## Pressure required for a target density in KMgF3 (cubic perovskite)

To find the pressure giving KMgF3 (cubic perovskite) a density of 3.31 g/cm³ (tolerance 0.01 g/cm³), a series of PBEsol calculations was run in the unnamed plane-wave code. Settings other than -2, -1, 0, 0.3, 1.5, 3, 5, 7.5 and 10 GPa cannot be run.

At 3 GPa, the calculated value is 3.27 g/cm³. The last value is too low. Because pressure raises the density, the search moves to 10 GPa. The result there is 3.50 g/cm³. The linear estimate is 4.22 GPa. The next run is therefore at 5 GPa, and it gives 3.34 g/cm³. No setting satisfies the tolerance. The neighbouring settings 3 GPa and 5 GPa bracket the target of 3.31 g/cm³, and of these 5 GPa comes closest, with 3.34 g/cm³. Interpolating linearly between them places 3.31 g/cm³ at about 4.14 GPa.